A search over pressure for a chosen lattice parameter a of Cr3SnO8 (C2/m)

This search concerned the pressure needed for Cr3SnO8 (C2/m) to reach a lattice parameter a of 8.72 Å, within 0.01 Å. The lattice parameter a was calculated with PBEsol, using VASP. The calculations were restricted to the settings 0, 3, 6 and 9 GPa, and no other values were accessible.

Starting at 6 GPa, the first result was 8.78 Å.

The value so far was too high. Since pressure usually shortens the lattice parameters, the next run used 9 GPa, which gave 8.72 Å. This was within the tolerance, and the search ended there.